## Worked exercise: setting the minimum direct gap of ZrSi2Ge4SnO16 (Cm) through the strain along [001] under uniaxial stress

Task: find the strain along [001] under uniaxial stress that gave ZrSi2Ge4SnO16 (Cm) a minimum direct gap of 2.09 eV, to within 0.01 eV. The calculations were done with optB88-vdW in SIESTA. All crystal structures had been relaxed beforehand with r2SCAN. Only -2.4, -1.6, -0.8 and 0 % were open to calculation, so the answer had to be chosen from among these values.

We began at 0 % and obtained 1.95 eV. With the first run at the end of the available range and its result too low, every remaining candidate lay on one side. We took −0.8 % next and obtained 1.99 eV. According to a straight line through the two latest points, the target lay near −2.80 %. A run at −2.4 %, as close to this as possible, gave 2.09 eV. The value was within the tolerance of the target, which ended the search.